For CdSnBr4 (C2/m), the share of Br replaced by I is sought at which the band gap equals 1.668 eV, with a tolerance of 0.020 eV. The values are obtained from calculations with rev-vdW-DF2 in VASP. For this purpose, computations are limited to the values 0, 25, 50, 75 and 100 %.

The starting point is 25 %, which gives 1.960 eV. The result lies above the target. Since one run alone does not show which way to go, a further calculation follows at 75 %. It yields 1.612 eV. The target is enclosed by the values obtained at 25 % and 75 %. A run at 50 %, situated between the two, produces 1.660 eV. The value falls within the accepted tolerance, which brings the search to an end after three runs.